## In search of the right pressure: the volume per atom of CoPtO2 (R-3m)

My question here is simple: what pressure brings the volume per atom of CoPtO2 (R-3m) to 9.91 Å³, give or take 0.01 Å³? To find out, I ran PBEsol calculations in Quantum ESPRESSO. The settings available to me were limited to 0, 1.5, 3 and 4.5 GPa.

My first run, at 1.5 GPa, gives 10.02 Å³. So far the value was too high. It is well established that pressure lowers the volume per atom, so the next setting to try was 3 GPa, and it gave 9.96 Å³. The linear estimate from the last two runs is about 4.3 GPa. The nearest setting I can use is 4.5 GPa, which gives 9.91 Å³. This falls within the tolerance, and I stopped there.